Calculations with HSE06@PBE, run in GPAW, were set up to find the number of layers at which the band gap of B2O3 (R-3c) reached 6.899 eV, give or take 0.030 eV. Before these calculations, the crystal structures had been relaxed with r2SCAN+rVV10. Only a fixed set of settings was available for the simulations: 1, 2, 3 and 4 layers.

At 2 layers, the starting point, the result was 7.120 eV. Too high, and with only one point the direction was unknown. A second run at 1 layer gave 7.586 eV. Moving away from the target prompted a turn to 3 layers, giving 6.915 eV. This result fell within the tolerance, so no further runs were needed. In all, the search took three runs.